**Search among crystals of space group Cm for a target band gap**

Which of 13 crystals of space group Cm has a band gap of 1.444 eV, within 0.200 eV? Candidates are calculated one after another with PBE in CP2K 2026.2. The calculations were based on structures previously relaxed with PBEsol. The following table gives the mean atomic mass of each candidate, known in advance.

```
candidate	mean atomic mass (u)
Y2Sc3AlN6	35
Mn2ZnCdTe4	100
ZrHfMo2N4	65
Sc3Ga2InN6	39
MgHfAl4N6	33
Hf2Ti2NbN5	62
AlGaSeS2	48
ZnSiO3	28
Ge2Pb3C	130
GaIn3Sb3P	101
HfTa2Nb2C5	79
Si3GeO8	24
TiTaNbAl9	47
```

In choosing among the candidates, use is made of the observation that, for crystals of space group Cm, a higher mean atomic mass mostly goes with a smaller band gap.

First, TiTaNbAl9 is calculated. Its band gap is 0.000 eV.

Too low. A lower mean atomic mass is chosen next, that of Si3GeO8 (24 u), which yields 4.312 eV.

A linear estimate from the last two results places the target near a mean atomic mass of 39 u. The closest remaining candidate, Sc3Ga2InN6 at 39 u, yields 1.403 eV.

This crystal is therefore the one that was sought, and the search ends.